Debye temperature as a selection criterion for crystals that contain ruthenium

Which of 12 crystals that contain ruthenium has a Debye temperature of 392.83 K, within 7.00 K? The Debye temperature is calculated for one candidate at a time with PET-MAD-S 1.6 in UPET.

Values of the volume per atom from earlier calculations are given for each candidate in the table below.

| candidate | structure | volume per atom (Å³) |
|---|---|---|
| Ru2SiGe | P2_1 | 13.8 |
| Ga2Ru | P4/mmm | 16.8 |
| TiRuWC | P-6m2 | 12.6 |
| Ru2SiGe | P-3m1 | 13.0 |
| AlCuRu | half-Heusler | 14.8 |
| TiTa2Nb2Ru5 | P4/mmm | 15.6 |
| RuMoGe | P-6m2 | 14.6 |
| ThLaRu6B4 | P6/mmm | 13.6 |
| LaCd2Ru2B | P4/mmm | 18.2 |
| CuPtIrRu | P3m1 | 13.9 |
| Zr2RuB | P6_3/mmc | 16.6 |
| Sc3CuRu2 | P-3m1 | 16.4 |

For crystals that contain ruthenium, earlier calculations indicate that the Debye temperature is mostly lower where the volume per atom is larger. The selection of candidates follows this trend. The search begins with LaCd2Ru2B, which gives 317.57 K. With the result below the target, Ga2Ru follows, having a volume per atom of 16.8 Å³, which is smaller. Its result is 391.80 K. This crystal meets the target within the tolerance and is the one sought, found after two runs.